This section looks for the strain along [110] under uniaxial stress that brings the volume per atom of InAs (rock salt) to 22.655 Å³ within 0.010 Å³. Each run is a PBEsol calculation in VASP. The settings we are able to run are -1.6, -0.8, 0, +0.8 and +1.6 %, and no others.

The first setting is 0 %, which gives 22.598 Å³. It helps to remember that stretching a crystal usually gives it more volume. Our value is too low, so +0.8 % is the next setting on the right side, and it gives 22.657 Å³. This value is close enough to the target, and we stop after two runs.